The objective was a maximum zone-centre phonon frequency without LO shift of 284.54 cm⁻¹, within 20.00 cm⁻¹, from one of 13 crystals that contain titanium. Candidates were calculated one after another in the unnamed code with PBEsol. From earlier calculations, the mean nearest-neighbour distance was available for every candidate:

| candidate | mean nearest-neighbour distance (Å) |
|---|---|
| Zr2TiSi2 (P4/mbm) | 2.579 |
| TiTaC2 (P4/mmm) | 2.184 |
| TiC (rock salt) | 2.147 |
| Ti3NbAl2N2 (P3m1) | 2.260 |
| ZrTiVC2 (R3m) | 2.114 |
| HfTiN2 (P4/nmm) | 2.097 |
| TiTaNbRu3 (P4mm) | 2.655 |
| Sr2TiNbO6 (I4/m) | 2.108 |
| MgTiTa2O8 (P2) | 1.925 |
| YTiSn (P4/nmm) | 2.941 |
| Ti3SnO8 (Immm) | 1.956 |
| Zr2TiSn3O9 (Amm2) | 2.004 |
| TiAl5Ir (P4/mmm) | 2.580 |

The choice was guided by earlier results for crystals that contain titanium, among which a larger mean nearest-neighbour distance mostly went with a lower maximum zone-centre phonon frequency without LO shift.

The search started with Ti3SnO8, which gave 775.29 cm⁻¹. The value was above the target. TiTaNbRu3 followed, with a larger mean nearest-neighbour distance of 2.655 Å, and yielded 289.32 cm⁻¹. This crystal satisfied the criterion, and the search was closed.